Tuning the volume per atom of SiC (P6_3mc) by biaxial strain in the (0001) plane

We run GPAW with LDA at several values of the biaxial strain in the (0001) plane until the volume per atom of SiC (P6_3mc) lies within 0.030 Å³ of 10.035 Å³. The setup permits runs at -1.5, -0.75, 0, +0.75 and +1.5 %. No intermediate or further settings enter the calculation.

Starting at 0 %, we find 10.183 Å³. The current value is too high. Since stretching a crystal usually gives it more volume, the search moves to -1.5 %, which gives 9.914 Å³.

From a linear estimate through the last two points, the target lies at about -0.83 %. At the nearest setting, -0.75 %, we find 10.048 Å³. The value falls within the tolerance. We stop the search.